### Tuning the volume per atom of PdPtSi2 (Pmn2_1) by pressure

To find out which pressure brought the volume per atom of PdPtSi2 (Pmn2_1) to 14.3 Å³ (within 0.1 Å³), I did a series of calculations in VASP with PBE. Only the settings 0, 3, 6 and 12 GPa were available for runs, so I could not check anything in between.

Starting at 3 GPa, I got 14.9 Å³.

With the result too high, I used the fact that pressure lowers the volume per atom to pick the side of the next step. 6 GPa gave 14.7 Å³.

Drawing a straight line through the last two results put the target at roughly 12.0 GPa, so I ran the closest available setting, 12 GPa. It gave 14.3 Å³.

That matched the target of 14.3 Å³ within the tolerance, so I stopped.